Finding the biaxial strain in the (0001) plane that gives MoP (WC type) a chosen mean nearest-neighbour distance

The target is a mean nearest-neighbour distance of 2.4760 Å for MoP (WC type), with a tolerance of 0.0020 Å. We vary the biaxial strain in the (0001) plane and calculate each setting with PET-MAD-S 1.6 in UPET. Keep in mind that calculations can be run only at 0, +1.2, +2.4 and +3.6 %, so the answer has to be one of these settings.

Our starting point is 0 %, which gives 2.4553 Å.

The result so far is too low, and stretching a crystal usually moves its atoms apart. On that basis the search continues with +2.4 %, which returns 2.4759 Å.

Since this is within the tolerance, we stop here.